## Locating a wanted change in volume per atom among point defects in crystals that contain tungsten

Calculations with SevenNet-l3i5+D3(BJ) in SevenNet 0.13.0 are used to search 13 point defects in crystals that contain tungsten for one whose change in volume per atom comes to 1.125 %, allowing a deviation of 0.100 %, with one candidate calculated at a time.

The distance to the site's neighbours of each candidate, known from earlier calculations, is listed in the following table.

```
candidate,crystal structure,defect,mean distance to neighbours (Å)
WMoTeS3,P3m1,"Fe-doped, cell of 24 atoms",2.474
W3MoS8,Pmm2,"Br-doped, cell of 24 atoms",2.587
WTeSe,P3m1,25% Bi,2.855
WSe2,P6_3/mmc,"Mg-doped, cell of 24 atoms",2.590
W4SeS7,P3m1,3.57% Cl,2.478
W2Mo2Se3S5,P3m1,"Cl-doped, cell of 36 atoms",2.492
WMoTeSe3,P3m1,"Br-doped, cell of 24 atoms",2.604
WMoS4,R3m,"Cr-doped, cell of 24 atoms",2.325
W2TeS3,R3m,"Ga-doped, cell of 24 atoms",2.605
W2Mo2Te3S5,P3m1,"As-doped, cell of 36 atoms",2.576
WS2,P6_3/mmc,"Er-doped, cell of 24 atoms",2.552
W3MoTe2Se6,P3m1,"As-doped, cell of 36 atoms",2.543
WMo3Se4S4,P3m1,25% As,2.558
```

Among point defects in crystals that contain tungsten, a larger distance to the site's neighbours has mostly gone together with a larger change in volume per atom in earlier results, which provides a guide for the search. The first candidate is W4SeS7 with 3.57% Cl, and its change in volume per atom is calculated to be 0.278 %. With the value too low, the next choice is WMo3Se4S4 with 25% As, which has a larger distance to the site's neighbours of 2.558 Å and gives 0.999 %. From a straight line through the last two results, the target should correspond to a distance to the site's neighbours of roughly 2.572 Å, and the nearest remaining candidate, As-doped W2Mo2Te3S5 with 2.576 Å, gives -0.783 %. The outcome for As-doped W2Mo2Te3S5 goes against the rule of thumb, since it lies further from the target, and so the distance to the site's neighbours cannot be all that matters. The search carries on. With the value too low, the next choice is WTeSe with 25% Bi, which has a larger distance to the site's neighbours of 2.855 Å and gives 1.155 %. This crystal thus meets the target of 1.125 %, which concludes the search.